**Searching among crystals that contain oxygen for a particular volume per atom**

Among 12 crystals that contain oxygen, I looked for a volume per atom of 13.4 Å³ to within 0.3 Å³, calculating one candidate at a time with LDA+U in the unnamed plane-wave code. Each candidate's mean atomic mass was available before the search:

```
candidate,structure,mean atomic mass (u)
Li2O,Pn-3m,10.0
Al2CoO4,spinel,25.3
KLaZr2O6,Fm-3m,45.6
CsLiMoO4,F-43m,42.8
MgO,rock salt,20.2
TiO2,P4_2/mnm,26.6
Sr2HfTiO6,P4/mmm,49.8
KGe2BiO6,I-42m,48.9
ZnSn3O4,P-1,60.7
Ti3SbO2,P-3m1,49.6
La2MgSiO6,R-3,42.6
HfTiPb2O6,P4/mmm,73.7
```

Earlier results offer a useful hint for crystals that contain oxygen. Those with a higher mean atomic mass mostly also have a larger volume per atom, so I chose with that in mind.

The search opens with MgO, whose volume per atom turns out to be 9.0 Å³.

That is too low, so next comes a crystal with a higher mean atomic mass: KLaZr2O6, with 45.6 u. It gives 13.6 Å³.

With this, the search is over: this crystal is the one I was after.